You wanted to know what biaxial strain in the (010) plane brings the band gap of SiGeN2O (P2_1) to 4.531 eV, give or take 0.020 eV. I ran r2SCAN calculations in VASP 6.6.1 to find out. I should mention that the crystal structures were relaxed beforehand with PBEsol, not with the method used here. We can run at -1.5, -0.75, 0, +0.75 and +1.5 %, but not at anything in between or beyond those.

To begin with I did a run at 0 % and got 4.428 eV. That is below the target. To see which way the value moves, a second run was needed, and at +1.5 % it gave 4.197 eV. A straight line through the last two runs reaches the target at about -0.67 %. The nearest available setting is -0.75 %, which gave 4.495 eV. The change was in the right direction, only too small. The next run, further on at -1.5 %, gave 4.544 eV. That falls within the tolerance, so no further runs were needed.